Among 14 crystals that contain zinc, we look for one with a maximum zone-centre phonon frequency without LO shift of 237.41 cm⁻¹, to within 10.00 cm⁻¹. Candidates are calculated one after another with PET-OMat-S+D3(BJ) in UPET.

From earlier calculations, the volume per atom of every candidate is known. The values are:

```
candidate,volume per atom (Å³)
Zn3HgSe4 (P3m1),24.28
ZnS (P6_3mc),19.47
ZnPbNCl (P3m1),22.45
MgZnO2 (P3m1),12.01
ZnIn2S4 (P6_3mc),22.74
Zn4TeSe2S (P-42m),23.16
Zn3Cd3Te4S2 (Pm),28.08
ZnCd6Te6S (Cm),32.15
ZnCu2GeSe4 (I-4),21.61
ZnAlCuSe3 (Cm),21.79
HgZnTe2 (P-4m2),31.50
Zn4Te2SeS (P-42m),24.50
Zn3TeS2 (P3m1),22.22
CsZnAs (P-6m2),30.46
```

Within crystals that contain zinc, earlier results show that candidates with a larger volume per atom mostly have a lower maximum zone-centre phonon frequency without LO shift. The next candidate is chosen accordingly.

We start with ZnAlCuSe3. The result is 383.72 cm⁻¹.

Too high. Next is a crystal with a larger volume per atom, namely Zn4Te2SeS (24.50 Å³), which gives 265.40 cm⁻¹.

The value is above the target. The next candidate, Zn3Cd3Te4S2, has a larger volume per atom of 28.08 Å³ and yields 291.45 cm⁻¹.

Against expectation, Zn3Cd3Te4S2 moved the result away from the target. The volume per atom alone does not determine the outcome. The search goes on. To lower the result, CsZnAs is taken next, with a larger volume per atom of 30.46 Å³. It gives 227.86 cm⁻¹.

The result is within the tolerance, so this is the crystal that was looked for.